The task is to find the thickness of a film with (0001) faces giving CdSnO3 (R-3) a mean nearest-neighbour distance of 2.1100 Å, to within 0.0003 Å. Runs are done with MACE-MPA-0 in MACE 0.3.16. The available settings are limited to 5, 10, 15 and 20 Å.

We start at 20 Å and obtain 2.1106 Å. Result of the first run: too high, at the end of the range of settings. The search therefore continues on the one remaining side, with 10 Å, which gives 2.1082 Å.

The target lies between the results at 10 Å and 20 Å, so the next run is at 15 Å, between them. It gives 2.1098 Å. This is close enough to the target, and the search ends after three runs.